Target: a band gap of 1.82 eV for SrLa2SnO6 (P2_1/c), within 0.01 eV. Variable: pressure. Method: PBEsol in VASP 6.6.1. Runs are possible only at the following settings: 0, 1.5, 3 and 6 GPa.

A first calculation at 6 GPa gives 1.96 eV.

Because the starting setting lies at the edge of the range and its result is too high, the remaining settings all lie on one side. Of these, 1.5 GPa is run next and yields 1.85 eV.

By a linear estimate through the last two points, the target lies at about 0.3 GPa. The next run uses 0 GPa and yields 1.82 eV.

The result matches 1.82 eV within the tolerance. The search ends here.